We have 15 crystals that contain oxygen, and we want the one whose elastic constant C12 comes to 85 GPa, give or take 5 GPa. Each candidate gets its own N12 calculation in VASP 6.6.1.

Earlier calculations give us the mean nearest-neighbour distance of every candidate, as listed here:

| candidate | mean nearest-neighbour distance (Å) |
|---|---|
| Mg2ZnCdO4 (R-3m) | 2.13 |
| BaTiO3 (cubic perovskite) | 2.15 |
| MgSiO3 (R3c) | 1.79 |
| K2O (rutile) | 2.63 |
| Rb2KTaNb2O9 (P3m1) | 2.06 |
| BaO (rock salt) | 2.75 |
| PbO (rock salt) | 2.60 |
| Sb2SeO2 (I4/mmm) | 2.41 |
| BaTiO3 (R3m) | 2.04 |
| Rb2KNb3O9 (P3m1) | 2.05 |
| BaSiO3 (cubic perovskite) | 2.03 |
| BeO (rock salt) | 1.80 |
| MgTiO3 (R3c) | 1.87 |
| BaGeO3 (cubic perovskite) | 2.11 |
| BaSrTi2O6 (R3m) | 2.03 |

Among crystals that contain oxygen, earlier results show that a larger mean nearest-neighbour distance mostly comes with a lower elastic constant C12. This guides which candidate we try next.

We start with BaO, and its elastic constant C12 comes out as 50 GPa. With the value below the target, PbO is tried next for its smaller mean nearest-neighbour distance of 2.60 Å. The result is 61 GPa. As the result falls short of the target, Sb2SeO2, with a smaller mean nearest-neighbour distance of 2.41 Å, is calculated next and gives 89 GPa. This is the crystal we were looking for, so the search ends here.